## Locating the biaxial strain in the (001) plane at which ZnTe (zinc blende) reaches the wanted minimum direct gap

At which biaxial strain in the (001) plane does the minimum direct gap of ZnTe (zinc blende) come to 0.781 eV, within 0.020 eV? We answer this with LDA runs in Elk 10.4.9. We take structures that were relaxed beforehand with PBE, not with the method of these calculations. The only settings we can calculate are -1, 0, +1 and +2 %.

At 0 % the calculation returns 0.840 eV. The result lies above the target. To find out which way to go, we run at -1 % and get 0.854 eV. The last change takes us further off. A run at +2 %, on the other side, yields 0.661 eV. The target lies between the results at 0 % and +2 %, so we run next at +1 %, between them. It gives 0.748 eV. The target of 0.781 eV lies between the results for 0 % and +1 %, which are neighbouring settings, but neither result falls within the tolerance. The closest is +1 %, with 0.748 eV. A straight line between the two results reaches the target at about +0.6 %. The search ends without a match.